For InCu4Au3Sn4 (P4mm), the aim was to find the biaxial strain in the (001) plane at which the volume per atom came to 19.90 Å³, to within 0.03 Å³. This was done by calculations with PBE, using GPAW 26.7.0. Calculations could be performed at -0.8, 0, +0.8 and +1.6 %, and at these settings alone.

At 0 %, the first calculation yielded 19.53 Å³. So far the result had been too low. It is known that stretching a crystal usually gives it more volume. The search therefore moved to +0.8 %, and this gave 19.71 Å³. By a linear estimate through the last two points, the target lay at about +1.64 %. At +1.6 %, the nearest setting that could be used, the result was 19.89 Å³. Since the value was within the tolerance, the search concluded, having required three runs in all.